Picking a crystal by mean nearest-neighbour distance from crystals of four elements

I look among 9 crystals of four elements for one with a mean nearest-neighbour distance of 2.65 Å, to within 0.02 Å. Each candidate is calculated in turn with PET-MAD-S 1.6 in UPET.

For all candidates the mean atomic mass is known beforehand, as listed here:

<table>
<tr><th>candidate</th><th>mean atomic mass (u)</th></tr>
<tr><td>AlGaIn2S6 (P-6m2)</td><td>52</td></tr>
<tr><td>Na2AlCoO4 (C2/m)</td><td>24</td></tr>
<tr><td>ZrTi2SnS8 (C2/m)</td><td>47</td></tr>
<tr><td>K2PdBr3Cl (Amm2)</td><td>66</td></tr>
<tr><td>GaIn2BiO6 (R3)</td><td>60</td></tr>
<tr><td>Sc2TaNbN4 (P3m1)</td><td>52</td></tr>
<tr><td>Al6InAs6P (Imm2)</td><td>54</td></tr>
<tr><td>AlIn4As2P3 (Cm)</td><td>73</td></tr>
<tr><td>Cd2HgTe2S (P3m1)</td><td>119</td></tr>
</table>

My choice follows earlier results for crystals of four elements, in which a higher mean atomic mass mostly came with a larger mean nearest-neighbour distance. The first crystal I calculate is Cd2HgTe2S, with a mean nearest-neighbour distance of 2.70 Å. Since the value is too high, I pick K2PdBr3Cl, whose mean atomic mass is lower at 66 u. Result: 2.65 Å. It matches 2.65 Å within the tolerance, so this is the crystal I wanted.